Ru4SiGe (P-6m2): density as controlled by pressure

The aim is to find the pressure at which Ru4SiGe (P-6m2) has a density of 10.20 g/cm³ (tolerance 0.01 g/cm³). Calculations were run with MACE-MPA-0 in MACE 0.3.16. The available settings are limited to 0, 2, 4 and 6 GPa.

At 6 GPa, the starting point, the result is 10.40 g/cm³. It is known that pressure raises the density. As the value at this point was too high, 4 GPa was chosen next and returned 10.34 g/cm³. A straight line through the last two runs reaches the target at about -0.7 GPa. The nearest available setting is 0 GPa, which gives 10.19 g/cm³. That lies close enough to 10.20 g/cm³, and the search stops after three runs.